Exercise: find the strain along [1-100] under uniaxial stress for which the density of TiW3C2N2 (P3m1) equals 13.453 g/cm³ to within 0.008 g/cm³. We use PBEsol, as implemented in Quantum ESPRESSO. Only the settings -0.8, 0, +0.8 and +1.6 % are available for the calculations.

Start with a run at +1.6 %. This gives 13.288 g/cm³. Physics helps here: stretching a crystal usually lowers its density. The current value is too low. So we move to +0.8 %. Its result is 13.346 g/cm³.

A linear estimate from the last two runs gives about −0.68 %. The nearest setting we can use is −0.8 %. There the value is 13.458 g/cm³. This is within the tolerance. The search ends here.